The task is to find the biaxial strain in the (0001) plane that brings the minimum direct gap of GaInSe2 (P6_3mc) to 0.8 eV. A deviation of up to 0.1 eV is accepted. We use PBE+D3(BJ) in GPAW 26.7.0. The available settings are -1.5, -1, -0.5 and 0 %. No others can be used.

The search begins at 0 %, with a result of 0.4 eV. The search started from an extreme setting. That run gave a value that was too low. All remaining settings therefore lie on one side. The next choice was −1 %, which gave 0.6 eV.

The last step went the right way but not far enough. So the next run is at −1.5 %, further on. It gives 0.8 eV. This meets the target of 0.8 eV within the tolerance. The search ends after three runs.